We look for the pressure at which Ag2Pd (Immm) has a Fermi velocity of 10.28 ×10⁵ m/s, within 0.02 ×10⁵ m/s. The runs use PBE in GPAW 26.7.0. Only the following settings are available for calculation: 0, 3, 6 and 9 GPa.

Starting at 0 GPa gives 9.95 ×10⁵ m/s. The first run lies at a limit of the range, and its result is too low. Only one direction is left. The run at 6 GPa gives 10.19 ×10⁵ m/s. From the last two runs, a straight line puts the target near 8.2 GPa. Taking the closest setting, 9 GPa, gives 10.29 ×10⁵ m/s. The deviation from the target 10.28 ×10⁵ m/s is within the tolerance. The search ends here.